Question: which of 11 crystals that contain tungsten has a maximum zone-centre phonon frequency without LO shift of 702.4 cm⁻¹, within 20.0 cm⁻¹? The maximum zone-centre phonon frequency without LO shift is calculated with SevenNet-0 in SevenNet, one candidate at a time. The volume per atom of each candidate is known from earlier calculations. The table lists them.

```
candidate   structure  volume per atom (Å³)
AlCuW2O8           P2                10.904
HfTiW2Si4          Pm                15.054
RuWMo2        Heusler                15.546
TiNbWN3          P3m1                10.391
WMo7N8           P2/m                10.217
Zr3WSi2Ge2         Pm                17.429
TaW2Mo           P4mm                16.599
CrWSi4           Cmmm                12.842
W2CO            P-6m2                11.426
Al2WMo5         P-4m2                15.446
TiWB3            Cmcm                 9.521
```

For crystals that contain tungsten, earlier results indicate that the maximum zone-centre phonon frequency without LO shift is mostly lower where the volume per atom is larger. The search uses this to decide which candidate to try.

The search starts with TiNbWN3. The result is 634.3 cm⁻¹.

This is too low. The next candidate is TiWB3, whose volume per atom is smaller, at 9.521 Å³. It gives 708.4 cm⁻¹.

This crystal meets the target. Done.